So here's the problem: of 11 silicon-doped crystals that contain germanium, which one has a change in volume per atom of −0.322 %, to within 0.030 %? We'll compute the change in volume per atom one candidate at a time, with PET-OMAD-S in UPET 0.3.1. Earlier calculations give us the distance to the site's neighbours for each candidate. They are collected here:

```
candidate,crystal structure,defect,mean distance to neighbours (Å)
Ta6GeSn,Pm-3,"Si-doped, cell of 32 atoms",2.87
YCo2Ge2,I4/mmm,"Si-doped, cell of 25 atoms",2.30
YAl2Ge2,P-3m1,"Si-doped, cell of 30 atoms",2.50
ZrCo6Ge6,P6/mmm,"Si-doped, cell of 39 atoms",2.36
GeO2,P4_2/mnm,"Si-doped, cell of 24 atoms",1.81
TiRuGe,P4/nmm,"Si-doped, cell of 24 atoms",2.62
BaMgAgGe2,I-4m2,"Si-doped, cell of 25 atoms",2.64
ZnGeO3,R-3,"Si-doped, cell of 40 atoms",1.81
PdPtGe,Pm,"Si-doped, cell of 27 atoms",2.56
Ca3GeO,Imma,"Si-doped, cell of 30 atoms",3.30
Cu2HgGeS4,Pmn2_1,"Si-doped, cell of 32 atoms",2.16
```

We can lean on what is known for silicon-doped crystals that contain germanium. There, those with a larger distance to the site's neighbours have mostly shown a larger change in volume per atom, and this guides the choice.

1. We start with Si-doped Cu2HgGeS4, and its change in volume per atom comes out at −0.883 %.
2. We're under the target, so the next candidate should have a larger distance to the site's neighbours. Si-doped TiRuGe has 2.62 Å, and it comes out at −0.530 %.
3. A linear estimate from the last two results points to a distance to the site's neighbours of roughly 2.89 Å. So we take Si-doped Ta6GeSn, whose distance to the site's neighbours is 2.87 Å, and get −0.311 %.

Since the result is within the tolerance of the target value, this is the crystal we wanted.